Screening crystals of three elements for a target longitudinal speed of sound

Which of 12 crystals of three elements has a longitudinal speed of sound of 4.62 km/s, within 0.20 km/s? The longitudinal speed of sound is calculated for one candidate at a time with SevenNet-l3i5 in SevenNet. Known values of volume per atom, from earlier calculations, are collected in the table below for all candidates.

| candidate | volume per atom (Å³) |
|---|---|
| NaAgSe (P4/mmm) | 24.27 |
| Mo2AlC (P-6m2) | 13.41 |
| Nb5Al2C3 (R-3m) | 14.14 |
| AlGa3O6 (R3) | 9.72 |
| In2CO (P-6m2) | 15.75 |
| LiInS2 (I4_1/amd) | 19.36 |
| ScNbO4 (P2_1) | 11.31 |
| AlIn3N4 (P3m1) | 14.69 |
| Cs2WCl6 (Fm-3m) | 32.90 |
| CaCuSe2 (P4/mmm) | 23.15 |
| Hf3Ti5N8 (P-4m2) | 10.50 |
| ScAlN2 (P3m1) | 12.58 |

Since earlier results for crystals of three elements show a lower longitudinal speed of sound mostly where the volume per atom is larger, the candidates are chosen with this in mind. Starting with AlIn3N4, the calculation gives 5.98 km/s. With the value above the target, LiInS2 is tried next for its larger volume per atom of 19.36 Å³. The result is 4.68 km/s. Since the result falls within the tolerance of the target, this crystal is the answer and the search ends.